We want to know at which pressure the minimum direct gap of BiSbTe3 (P3m1) reaches 0.249 eV, within 0.008 eV. We answer this with r2SCAN+D3(BJ) calculations in GPAW. Runs are available at 0, 0.5, 1 and 2 GPa and at no other settings.

We begin at 0 GPa and obtain 0.411 eV. With the first run at a limit of the range and its value too high, the remaining choices all lie on one side. The run at 1 GPa yields 0.323 eV.

From the last two results, a linear estimate places the target at roughly 1.84 GPa. The run at 2 GPa, the nearest available setting, yields 0.251 eV. This is within the tolerance, so the search is complete.

The table below lists every run described above, in the order in which it was made.

| pressure (GPa) | minimum direct gap (eV) |
|---|---|
| 0 | 0.411 |
| 1 | 0.323 |
| 2 | 0.251 |